**Search over biaxial strain in the (0001) plane for a specified band gap of In2S3 (P-3m1)**

Target for this series: a band gap of 1.28 eV for In2S3 (P-3m1), within 0.01 eV, by adjusting the biaxial strain in the (0001) plane. Calculations are done with GLLB-SC in GPAW 26.7.0. All calculations start from geometries relaxed with PBE+D3(BJ). It should be recorded that runs were possible at -2, -1, 0, +1 and +2 % and at no other settings.

The first run, at +1 %, gave 1.34 eV. As the value is too high and the direction is not yet known, a second point was calculated at +2 %. The result was 1.27 eV. The result agrees with the target of 1.28 eV within the tolerance, so no further runs are needed. The search took two runs.